# Searching among crystals that contain selenium for a set value of band gap

Among 12 crystals that contain selenium, which one has a band gap of 4.325 eV? The tolerance is 0.100 eV. Candidates are calculated one after another with r2SCAN+D3(BJ)-ATM in the unnamed code. The geometries used here come from an earlier relaxation with r2SCAN.

The known mean atomic mass of each candidate is given in the following table.

| candidate | mean atomic mass (u) |
|---|---|
| Zn4SeS3 (P3m1) | 55 |
| Zn2SeS (I-42d) | 60 |
| Mg2SeS (I-42d) | 40 |
| BaMo3Se3 (P6_3/m) | 95 |
| Li2YSbTe2Se2 (P2/m) | 80 |
| GaCd2AgSe4 (I-42m) | 90 |
| Be4Se3S5 (P1) | 36 |
| Ti5Se4 (I4/m) | 62 |
| Ga2TeSe2 (I4_1md) | 85 |
| Na2SeO4 (Fddd) | 27 |
| Cd3Hg2Se2S3 (R3m) | 99 |
| TaNb3Se8 (P2/m) | 91 |

Within crystals that contain selenium, the mean atomic masses and band gaps from earlier results mostly move in opposite directions. A higher mean atomic mass thus points to a smaller band gap. This guides which candidate is tried next. First, Mg2SeS is calculated. The result is 3.635 eV. This is too low. A crystal with a lower mean atomic mass is next: Na2SeO4, with 27 u. It gives 4.378 eV. The tolerance is met by this crystal. The search took two runs in total.